Among 8 crystals that contain tungsten, we seek a crystal whose band gap equals 0.92 eV to within 0.01 eV. Candidates are calculated one after the other with vdW-DF-cx, using Quantum ESPRESSO. The crystal structures had previously been relaxed with rev-vdW-DF2. The table below gives the known mean atomic mass of every candidate.

| candidate | structure | mean atomic mass (u) |
|---|---|---|
| W3MoTeSe2S5 | Pm | 91 |
| W3MoTe8 | P-6m2 | 139 |
| W3MoSe3S5 | Pm | 87 |
| W4Te7Se | P3m1 | 142 |
| WS2 | P6_3/mmc | 83 |
| ReWTe4 | P-6m2 | 147 |
| WMo3Te8 | P-6m2 | 124 |
| W3MoSe8 | Pmm2 | 107 |

Earlier results for crystals that contain tungsten show that those with a higher mean atomic mass mostly have a smaller band gap. This guides the choice of the next candidate.

W3MoSe8 is calculated first and gives 0.90 eV. Too low a result calls for a lower mean atomic mass. The candidate W3MoTeSe2S5, at 91 u, gives 0.82 eV. The result for W3MoTeSe2S5 moved away from the target, contrary to the rule of thumb, so the mean atomic mass alone does not determine the outcome. The search continues. Since the value is too low, the search moves to a lower mean atomic mass and takes WS2 (83 u), which yields 0.97 eV. The last two results, connected by a straight line, point to a mean atomic mass of about 86 u. The next candidate is therefore W3MoSe3S5, whose mean atomic mass of 87 u is closest. Its result is 0.92 eV. Since this crystal matches the target of 0.92 eV, the search concludes with it.